Using PET-OMat-S in UPET, we calculate the density of 12 crystals that contain ruthenium one by one until one comes within 0.20 g/cm³ of 6.53 g/cm³. The table below gives the mean atomic mass of each candidate, which is known beforehand.

| candidate | mean atomic mass (u) |
|---|---|
| PtIr2RuSi8 (Pmm2) | 75.4 |
| FeRu (P4/nmm) | 78.5 |
| Al5Co3Ru2 (P-6m2) | 51.4 |
| LaYRu6Si4 (Pmmm) | 78.9 |
| V7Ru (I4/mmm) | 57.2 |
| MnCo2RuSn2 (P-3m1) | 85.2 |
| CoRh3Ru2 (P3m1) | 95.0 |
| Ru4SiGe (P-6) | 84.2 |
| Zr2FeRuSe2 (R3m) | 82.9 |
| Al4CoRh2Ru (P4mm) | 59.2 |
| Ta2Ni3Ru3 (Pmmm) | 105.1 |
| CoRu5 (P-6m2) | 94.0 |

In earlier results for crystals that contain ruthenium, the crystals with a higher density were mostly the ones with a higher mean atomic mass, so we use the mean atomic mass to guide the search.

The first candidate, FeRu, gives 10.33 g/cm³. To bring the value down, we choose a crystal with a lower mean atomic mass, namely Al5Co3Ru2 (51.4 u). The result is 6.16 g/cm³. A straight line through the last two results puts the target at a mean atomic mass of about 53.8 u. Of the candidates left, V7Ru comes nearest (57.2 u), and it gives 7.10 g/cm³. The search ends here. From the numbers so far and the rule guiding the search, the crystal we want needs a mean atomic mass somewhere between 51.4 u and 57.2 u. None of the candidates still untested falls in that range, so we are stopping. The best we saw was Al5Co3Ru2, with 6.16 g/cm³.